# What pressure gives Ta3AgW4 (Pm) the volume per atom we are after

You wanted to know what pressure brings the volume per atom of Ta3AgW4 (Pm) to 16.21 Å³, give or take 0.06 Å³. I ran PET-OMat-S calculations in UPET to find out. Bear in mind that the only settings available for runs are 0, 5, 10 and 15 GPa.

I started at 0 GPa, which gave 17.00 Å³. So far the value had come out too high. As pressure lowers the volume per atom, the sensible next step was 10 GPa, and that run gave 16.31 Å³. Still short of the target, though heading the right way, so I pushed on to 15 GPa and got 16.02 Å³. So the search ends without a match. The target, 16.21 Å³, falls between the results for the neighbouring settings 10 GPa and 15 GPa, and neither is within the tolerance. The closest result is 16.31 Å³, for 10 GPa. On a straight line between the two, the target would be met at about 11.7 GPa.